**Finding the biaxial strain in the (001) plane that gives Y2AlGa2InN6 (P1) a chosen minimum direct gap**

Our task is to find the biaxial strain in the (001) plane at which Y2AlGa2InN6 (P1) has a minimum direct gap of 2.07 eV, within 0.01 eV. Calculations with PBE, run in the unnamed plane-wave code, will answer it. Only the settings -0.8, 0, +0.8 and +1.6 % are open to calculation, and no values in between can be tried.

The search opens with a run at 0 %, which gives 2.20 eV.

Too high, then. One point says nothing about direction, so we add a run at +1.6 % and obtain 2.07 eV. That is close enough to the target of 2.07 eV, so we stop.